**Finding a target maximum zone-centre phonon frequency without LO shift among crystals that contain lanthanum**

Using MACE-MPA-0 in MACE 0.3.16, I calculate the maximum zone-centre phonon frequency without LO shift of 11 crystals that contain lanthanum one by one until one comes to 284.34 cm⁻¹, within 20.00 cm⁻¹.

Below is the mean atomic mass of all candidates, known before the search.

```
candidate   structure  mean atomic mass (u)
La2AlBiO6       Fm-3m                 60.98
La2ZnGaNi8      P-6m2                 73.54
La2AgAu4Sn       R-3m                161.53
Ba2LaTi3O8     P4/mmm                 48.94
LaLuO3           Pnma                 72.38
La2HfN2O2       P-6m2                 73.76
CaLa2SnO6      P2_1/c                 53.26
LaTlSeS           R3m                113.58
La4Si3O12         R-3                 43.78
LiLaSn2O6        Pmm2                 47.93
YbLaAl2O6       P-3m1                 46.19
```

Earlier results for crystals that contain lanthanum show that those with a higher mean atomic mass mostly have a lower maximum zone-centre phonon frequency without LO shift. I use this to choose the next candidate.

For Ba2LaTi3O8, the first candidate, I get a maximum zone-centre phonon frequency without LO shift of 479.94 cm⁻¹. Since the value is too high, I move to La2ZnGaNi8, whose mean atomic mass is higher at 73.54 u. The result is 278.91 cm⁻¹. With this result I have found the crystal I was looking for.